The band gap of CS2 (rutile) should come to 2.77 eV, within 0.04 eV. Runs with mBJ in VASP search for the pressure that gives it. The structures were relaxed beforehand with r2SCAN+rVV10, a different method. The only available settings are 0, 0.5, 1, 1.5 and 2 GPa.

The search starts at 0 GPa, which gives 3.50 eV. Because the first run already sits at the end of the available range and its result is too high, the search continues on the one remaining side with 1 GPa, which yields 3.09 eV. A straight line through the last two runs reaches the target at about 1.78 GPa. The nearest available setting, 2 GPa, gives 2.80 eV. This meets the target of 2.77 eV within tolerance, and no further runs are needed.